## Target band gap within crystals that contain oxygen

The question is which of 12 crystals that contain oxygen reaches a band gap of 5.736 eV, within 0.100 eV. Candidates are calculated one after another using WC in ABINIT. Known mean nearest-neighbour distance of the candidates, taken from earlier calculations:

| candidate | structure | mean nearest-neighbour distance (Å) |
|---|---|---|
| BaTiO3 | Amm2 | 2.072 |
| TiSnO3 | cubic perovskite | 2.112 |
| SnO2 | P3_121 | 1.951 |
| KSrCO3F | P-6m2 | 1.825 |
| PbTiO3 | Amm2 | 1.989 |
| MgO | rock salt | 2.110 |
| ZnO | rock salt | 2.133 |
| CaSiO3 | cubic perovskite | 1.930 |
| SrTiO3 | cubic perovskite | 2.108 |
| SiO2 | P3_221 | 1.613 |
| SnO2 | Fd-3m | 1.920 |
| AlBiO3 | cubic perovskite | 2.033 |

The choice follows earlier results for crystals that contain oxygen: those with a larger mean nearest-neighbour distance mostly have a smaller band gap.

Starting with PbTiO3: 1.891 eV. That is below the target, so the next candidate should have a smaller mean nearest-neighbour distance: SiO2, whose mean nearest-neighbour distance is 1.613 Å. It gives 5.805 eV. Close enough to 5.736 eV, so this crystal is the one looked for.